Search over biaxial strain in the (0001) plane for the target band gap of In2O3 (R-3c)

At which biaxial strain in the (0001) plane does the band gap of In2O3 (R-3c) come to 1.91 eV, within 0.02 eV? Calculations with HSE06@PBE in GPAW answer this. Structural relaxation was done separately, with PBE, prior to these calculations. The accessible settings are limited to 0, +1.2, +2.4 and +3.6 %.

Run 1 at 0 %: 2.40 eV. The first run used an end setting of the range and the result was too high. Only settings on one side remain. The next run uses +1.2 %, which gives 2.25 eV. The last two runs, joined by a straight line, give an estimate of about +3.9 %. The next run is at +3.6 %, the nearest setting available, and gives 1.92 eV. The result meets the target of 1.91 eV within tolerance. The search ends after three runs.